From a set of 13 crystals of four elements, a crystal with a band gap of 3.63 eV, within 0.10 eV, is to be found by successive PBEsol0 calculations with the unnamed code. The geometries used here were obtained from an earlier relaxation with r2SCAN.

The table below lists the previously known mean atomic mass of each candidate.

```
candidate    structure  mean atomic mass (u)
Ba3In2Te3O3       Imm2                  97.5
YGaBN3            P3m1                  35.2
YScIn2N4          R-3m                  52.4
AlGa2InP4         Amm2                  50.6
Zn4Cd2Te3S3         Cm                  80.4
Ba2ZrTiO6       P4/mmm                  51.0
Ba3In2Se3O3       Imm2                  84.2
HfTi2Pb3O9        Cmmm                  69.3
Zn2CuAs2O8         P-1                  36.3
Ti2MnNiO6           R3                  30.5
ScGaBN3           P3m1                  27.9
LuAlGa2O6           Cm                  43.7
AlGaBN3           P3m1                  24.9
```

Among crystals of four elements, a smaller band gap has mostly been found together with a higher mean atomic mass in earlier work. The selection is guided accordingly. Calculation of the first candidate, ScGaBN3, gives 3.94 eV. The value exceeds the target, so a candidate with a higher mean atomic mass is chosen. For YGaBN3 (35.2 u), 3.24 eV is obtained. A linear estimate from the last two results puts the target near a mean atomic mass of 31.1 u. The nearest remaining candidate, Ti2MnNiO6, with 30.5 u, yields 3.59 eV. This crystal is therefore the one sought, and the search was ended after three runs.